# Dependence of the net spin moment per atom of Co4Rh (Immm) on the share of Co replaced by Ni and choice of a working point

We look for the share of Co replaced by Ni that brings the net spin moment per atom of Co4Rh (Immm) to 1.42 μB within 0.04 μB, calculating with r2SCAN+rVV10 in VASP. Structural relaxation was not part of these runs. It had been done before, with PBEsol. Within this protocol, a run can be made at each of 0, 25, 50, 75 and 100 %, and at no setting outside this list.

At 75 %, the starting point, the calculation gives 1.01 μB.

The value lies below the target, and a single point does not tell the direction, so we try 50 % next and obtain 1.21 μB.

A straight line through the last two runs reaches the target at about 24 %. The nearest available setting is 25 %, which gives 1.42 μB.

With this the target of 1.42 μB is met within the tolerance, and the search is complete.